Screening crystals that contain hydrogen for a set value of volume per atom

This search runs through 13 crystals that contain hydrogen to find a volume per atom of 7.73 Å³, allowing 0.60 Å³. Calculations with r2SCAN in VASP are done for one crystal at a time. The table gives the known mean atomic mass for every candidate.

| candidate | mean atomic mass (u) |
|---|---|
| Sb2H (R-3m) | 81.5 |
| BaHCl (P4/nmm) | 57.9 |
| NaH (I4/mmm) | 12.0 |
| LiH (rock salt) | 4.0 |
| NaH (P6_3/mmc) | 12.0 |
| Ce2CoH (Fd-3m) | 85.0 |
| YWH2 (R-3m) | 68.7 |
| CoH (rock salt) | 30.0 |
| Na3TeH (Pm-3m) | 39.5 |
| H3OF (Pnma) | 7.6 |
| H7ClO3 (Cc) | 8.2 |
| HBr (I4/mmm) | 40.5 |
| H2CI2 (Fmm2) | 53.6 |

Earlier results for crystals that contain hydrogen show that those with a higher mean atomic mass mostly have a larger volume per atom. This guides the choice.

The first candidate is Sb2H. Its volume per atom comes out as 22.91 Å³. A value above the target calls for a lower mean atomic mass. The choice is NaH (I4/mmm), whose mean atomic mass is 12.0 u, and its result is 13.77 Å³. The result exceeds the target. The next candidate should have a lower mean atomic mass, and LiH, at 4.0 u, is chosen. It yields 7.95 Å³. This crystal fulfils the condition. The search ends after three runs.